We search 10 crystals of space group Cm for one with an effective hole mass of 0.430 mₑ, give or take 0.080 mₑ, running PBE in CP2K for one candidate at a time. Before these calculations, another method, PBEsol, relaxes the crystal structures. The minimum direct gaps of the candidates come from earlier calculations and are listed below.

| candidate | minimum direct gap (eV) |
|---|---|
| TaVO5 | 1.767 |
| AlGaInAs3 | 0.554 |
| Mg2Zn5O7 | 1.294 |
| B2PN | 1.178 |
| YScGaN3 | 0.924 |
| GaAl3N4 | 3.575 |
| Rb3Ge3I6Br2Cl | 0.381 |
| Ca5CdO6 | 2.527 |
| MgGe2SnN4 | 1.426 |
| Y2HfTiO7 | 4.364 |

Within crystals of space group Cm, earlier results show that a larger minimum direct gap mostly means a larger effective hole mass. The search relies on this rule for these crystals only.

1. The calculation for Y2HfTiO7, our first pick, gives 1.548 mₑ.
2. That is too high, so we move to a crystal with a smaller minimum direct gap: Ca5CdO6, at 2.527 eV. It gives 2.097 mₑ.
3. This does not fit the rule of thumb: Ca5CdO6 lands further from the target. Other things besides the minimum direct gap matter, so we keep searching. Since the value is too high, we try Rb3Ge3I6Br2Cl, which has a smaller minimum direct gap (0.381 eV). Result: 0.050 mₑ.
4. From the last two results, a straight line places the target at a minimum direct gap of about 0.779 eV. YScGaN3, with 0.924 eV, lies closest and yields 0.405 mₑ.

Target reached: YScGaN3 gives 0.405 mₑ, after four runs.